For Ta2Nb2VN5 (C2/m), the pressure is varied until the lattice parameter c reaches 7.576 Å within 0.003 Å. All runs use PBE in SIESTA. Runs are available only at the following settings: 0, 3, 6 and 9 GPa.

The first run, at 3 GPa, gives 7.595 Å. It is known that pressure usually shortens the lattice parameters. As the value so far is too high, 6 GPa is the appropriate next setting. It yields 7.576 Å. The target of 7.576 Å is met within the tolerance after two runs.